Finding the strain along [100] under uniaxial stress that gives BaY2MnO5 (Immm) a chosen uniaxial stress

Aim of this experiment: find the strain along [100] under uniaxial stress that brings the uniaxial stress of BaY2MnO5 (Immm) to 3.64 GPa (tolerance 0.40 GPa). Method: PBEsol, as implemented in GPAW 26.7.0. The runs can only be carried out at the following settings: -1.6, -0.8, +0.8 and +1.6 %.

The starting point is -1.6 %, with a result of -3.72 GPa. Known from physics: more stretching needs more tensile stress. With the current value too low, the search moves to +0.8 % and obtains 1.83 GPa. Drawing a straight line through the last two results, we expect the target near +1.58 %. The closest setting we can use is +1.6 %. It gives 3.60 GPa. Since this value is within the tolerance, we stop here, after three runs.

For reference, all runs are collected in the following table in the order they were carried out.

```
strain (%)  uniaxial stress (GPa)
-1.6                        -3.72
0.8                          1.83
1.6                          3.60
```